The question is which of 10 films with (010) faces reaches an electron affinity of 4.39 eV, with a tolerance of 0.07 eV. Candidates are calculated individually with PBE in CP2K. Geometries come from a prior relaxation with PBEsol.

The band gap of each candidate is known from earlier calculations and is listed below.

```
candidate,crystal structure,film,band gap (eV)
Si2Ge2Cl(010),–,"13 Å, H-capped, Cl at the surface",0.37
Pt2TeSe2S(010),Cm,3.8 Å,0.57
AlGa2AsP2(010),Imm2,3.9 Å,1.90
AlHO2(010),Pnma,7.1 Å,3.94
Al4AsP3(010),Cm,3.9 Å,2.20
RbK5Cl6(010),C2/m,6.7 Å,4.06
YNbO4(010),C2/c,10.9 Å,3.45
AlIn2N3(010),Imm2,10.2 Å,0.71
Si2Ge3Sn(010),Imm2,"6.1 Å, H-capped",1.00
Sc2GeTe2Se2(010),Imm2,8.5 Å,0.56
```

The candidates are films with (010) faces. For such films with (010) faces, earlier results link a larger band gap with a smaller electron affinity in most cases. The choice relies on this link. The search starts with Si2Ge3Sn(010), which gives 3.35 eV. To bring the value up, Si2Ge2Cl(010) is calculated next, with a smaller band gap of 0.37 eV. It yields 5.29 eV. On a linear estimate, the target corresponds to a band gap of about 0.66 eV. Among the candidates not yet tried, AlIn2N3(010) is closest with 0.71 eV. Its result is 4.37 eV. This is within the tolerance. The search ends after three runs with this crystal.